A target mean nearest-neighbour distance among crystals of three elements

I searched 8 crystals of three elements for a mean nearest-neighbour distance of 2.380 Å, allowing 0.010 Å either way, calculating one candidate at a time with SOGGA11 in VASP. The mean atomic mass of each candidate was already known. I list it below.

```json
[
  {"candidate": "Ga4SbP3", "structure": "P-43m", "mean atomic mass (u)": 62},
  {"candidate": "Cu3PS4", "structure": "P-43m", "mean atomic mass (u)": 44},
  {"candidate": "Al2RuMo5", "structure": "P-4m2", "mean atomic mass (u)": 79},
  {"candidate": "Ga4BiP3", "structure": "P-43m", "mean atomic mass (u)": 73},
  {"candidate": "ScGaN2", "structure": "P4/nmm", "mean atomic mass (u)": 36},
  {"candidate": "ZnGeAs2", "structure": "I-42d", "mean atomic mass (u)": 72},
  {"candidate": "Ga4AsP3", "structure": "P-43m", "mean atomic mass (u)": 56},
  {"candidate": "Hf3SnS8", "structure": "P2", "mean atomic mass (u)": 76}
]
```

For crystals of three elements, the earlier data suggest a pattern: the mean atomic mass and the mean nearest-neighbour distance mostly rise together. So when I needed a larger mean nearest-neighbour distance, I looked at candidates with a higher mean atomic mass. The first candidate was ZnGeAs2. Its mean nearest-neighbour distance came out as 2.444 Å. To bring the value down, I turned to a crystal with a lower mean atomic mass. That was Ga4SbP3, at 62 u, which gave 2.419 Å. A linear estimate from the last two results points to a mean atomic mass of about 46 u. Among those left, Cu3PS4 with 44 u comes closest, and its result was 2.170 Å. The last two results place the target at a mean atomic mass of about 59 u on a straight line. Nearest among the remaining crystals is Ga4AsP3 (56 u), which gave 2.381 Å. That matches the target of 2.380 Å within the tolerance, which makes this crystal the one sought. The search took four runs.